For Cu2O (Pn-3m), the task is to tune the share of Cu replaced by Ag until the bulk modulus is 117.02 GPa to within 3.00 GPa. The calculations were done with MACE-MPA-0 in MACE. We can only run at 0, 25, 50, 75 and 100 %, which means the closest match among those is the best we can report.

The first run, at 100 %, gives 60.74 GPa. Since the first run used an extreme setting and its value was too low, the search can only move one way from there. The next run, with 75 %, gave 64.39 GPa. The value moved towards the target without reaching it, so 50 %, further along, is next. It comes out at 70.32 GPa. That was a step in the right direction but too small. At 25 %, further on, the result is 71.72 GPa. That moved the right way but not far enough, so the next run is further on, at 0 %. It gives 115.15 GPa. This one is inside the tolerance, which ends the search.

Below is the full list of runs, in the same order as they were carried out.

```
share replaced (%)  bulk modulus (GPa)
100                              60.74
75                               64.39
50                               70.32
25                               71.72
0                               115.15
```